## Reaching a target volume per atom in SiGe2Sn (I-42d) through the biaxial strain in the (001) plane

The question is at which biaxial strain in the (001) plane the volume per atom of SiGe2Sn (I-42d) reaches 25.3 Å³, within 0.1 Å³. I answered it with PBEsol calculations in VASP. Calculations can only be done at -3, -1.5, 0, +1.5 and +3 %.

A first calculation at 0 % returns 24.5 Å³. So far the value is too low. The next setting follows from the fact that stretching a crystal usually gives it more volume, which points to +1.5 %. Its result is 24.9 Å³. Drawing a straight line through the last two results gives roughly +3.0 %. The next run is at +3 %, the nearest available setting, and gives 25.3 Å³. That meets the target of 25.3 Å³: at +3 % the value is 25.3 Å³, after three runs in total.